At what strain along [110] under uniaxial stress does the volume per atom of SrCuSeF (P4/nmm) come to 17.511 Å³ within 0.009 Å³? I determined this with PBEsol calculations in the unnamed code. The available runs cover -2, -1, 0, +1 and +2 % and nothing in between.

My first calculation is at 0 %. It gives 17.557 Å³. With the value too high, I used what is known from physics: stretching a crystal usually gives it more volume. That pointed me to -2 %, and the run gave 17.472 Å³. A linear estimate gives about -1.1 %. The nearest available setting is -1 %, and there the value is 17.513 Å³. This lies close enough to the target of 17.511 Å³, and I stopped after three runs.